We want the pressure at which Al2GaInN4 (P-6m2) has a density of 5.408 g/cm³. A tolerance of 0.010 g/cm³ is allowed. The runs use PBE+D3(BJ)-ATM in the unnamed plane-wave code. Only 0, 2, 4, 6 and 8 GPa can be used as settings.

At 4 GPa, the first run gives 5.357 g/cm³. So far the value is too low. Physics helps here: pressure raises the density. The next run therefore uses 6 GPa and gives 5.414 g/cm³. This is within the tolerance. The search ends after two runs. Interpolated between runs: 5.408 g/cm³ at about 5.79 GPa.